The question was at which pressure the lattice parameter c of WSi2 (I4/mmm) comes to 7.7037 Å, within 0.0090 Å. I answered it by calculations with PET-MAD-S 1.6 in UPET. As it stands, we can compute results at 0, 5, 10, 15 and 20 GPa and at no other settings.

The starting point was 0 GPa, where the result was 7.8340 Å. It is known that pressure usually shortens the lattice parameters. As the value was too high, the next run used 5 GPa, and the result was 7.7807 Å.

On a straight line through the two latest runs, the target falls at about 12.2 GPa. The run at 10 GPa, the closest available, gave 7.7324 Å. The last two runs, joined by a straight line, suggest about 13.0 GPa. At 15 GPa, the nearest setting available, the result was 7.6883 Å. The target of 7.7037 Å falls between the results for the neighbouring settings 10 GPa and 15 GPa. Since neither result is within the tolerance, no setting qualifies. The best available is 15 GPa, with 7.6883 Å, and a linear estimate between the two results gives about 13.3 GPa.